This section describes a search: at which share of Ge replaced by Sn does the shear modulus of CaGaGeH (P3m1) come to 35.8 GPa, within 0.5 GPa? The calculations were done with PBEsol, using VASP. Keep in mind that calculations can be run only at 0, 33.3, 66.7 and 100 %, so the answer has to be one of these settings.

The first run, at 100 %, gives 33.2 GPa. Because the first run already sat at the end of the range and came out too low, every remaining setting lies on one side of it. We therefore continued with 33.3 % and obtained 39.1 GPa. From the last two runs, a linear estimate gives about 71 %. At 66.7 %, the nearest available setting, the result is 35.9 GPa. This meets the target of 35.8 GPa within the tolerance, so no further runs are needed.